Picking one of the crystals that contain lead by its formation energy

Take 17 crystals that contain lead. We look for a formation energy of -0.874 eV/atom, with a tolerance of 0.050 eV/atom. We calculate one crystal after another with PET-OMAD-S in UPET 0.3.1.

First, the known values. Earlier calculations give each candidate's mean nearest-neighbour distance, as listed here.

<table>
<tr><th>candidate</th><th>mean nearest-neighbour distance (Å)</th></tr>
<tr><td>Au2PbP2 (Cmcm)</td><td>2.39</td></tr>
<tr><td>SnPbTeS (Pmmn)</td><td>2.94</td></tr>
<tr><td>Si3Sn2Pb3 (R3m)</td><td>2.68</td></tr>
<tr><td>GePbBi2Te5 (P1)</td><td>2.95</td></tr>
<tr><td>Zn2PbAsP (P4mm)</td><td>2.57</td></tr>
<tr><td>Mg2Pb (antifluorite)</td><td>2.96</td></tr>
<tr><td>ZnPb2H6 (I4/mmm)</td><td>2.04</td></tr>
<tr><td>Cs2PbI5Br (I4mm)</td><td>3.17</td></tr>
<tr><td>ZnPb2SeS2 (I-4m2)</td><td>2.61</td></tr>
<tr><td>SrPb3S4 (Pm-3m)</td><td>2.96</td></tr>
<tr><td>TlPbBr3 (cubic perovskite)</td><td>3.15</td></tr>
<tr><td>NaInPtPb (F-43m)</td><td>2.99</td></tr>
<tr><td>Li3GaPbTe4 (P-43m)</td><td>2.77</td></tr>
<tr><td>TaPbP2Cl (Ima2)</td><td>2.47</td></tr>
<tr><td>Be2Pb2As3P (R3m)</td><td>2.38</td></tr>
<tr><td>ZnPbS2 (Cm)</td><td>2.41</td></tr>
<tr><td>PdPtPbSb (P3m1)</td><td>2.74</td></tr>
</table>

Earlier results for crystals that contain lead show a trend. Those with a larger mean nearest-neighbour distance mostly have a lower formation energy. We use this to guide the choice.

1. First up is SnPbTeS, which gives -0.400 eV/atom.
2. Above target. We go to TlPbBr3, with its larger mean nearest-neighbour distance of 3.15 Å, and get -0.848 eV/atom.

That result falls inside the tolerance. The search ends here with this crystal, after two runs.